# Search among crystals that contain sulfur for a given maximum zone-centre phonon frequency without LO shift

Among 10 crystals that contain sulfur, the workflow seeks one with a maximum zone-centre phonon frequency without LO shift within 10.0 cm⁻¹ of 783.3 cm⁻¹, calculating the maximum zone-centre phonon frequency without LO shift with r2SCAN+D4 in the unnamed plane-wave code for one candidate at a time. The bulk modulus of every candidate is known from earlier calculations and is listed below.

| candidate | structure | bulk modulus (GPa) |
|---|---|---|
| MgZnCd2S4 | Pm | 64.84 |
| CsS2O6 | R-3m | 150.55 |
| K3SI | R3 | 12.15 |
| CuInS2 | P6_3/mmc | 69.06 |
| In2SeS | P-3m1 | 27.27 |
| Li3SI | R3 | 27.50 |
| Ga3InSe2S2 | P3m1 | 30.98 |
| In2SeS | P-6m2 | 27.12 |
| CdS | zinc blende | 62.40 |
| Ga4TeSe2S | P3m1 | 29.60 |

For crystals that contain sulfur, the maximum zone-centre phonon frequency without LO shift is mostly higher where the bulk modulus is higher, according to earlier results. The next candidate is chosen on this basis.

Starting with Li3SI, the result is 483.3 cm⁻¹. Too low. A candidate with a higher bulk modulus is next, CuInS2 (69.06 GPa), which gives 448.5 cm⁻¹. The step to CuInS2 led away from the target, which shows that bulk modulus is only a rough guide. The search proceeds. Next, with a higher bulk modulus: CsS2O6 (150.55 GPa), giving 777.7 cm⁻¹. This crystal is the one sought, and the search ends.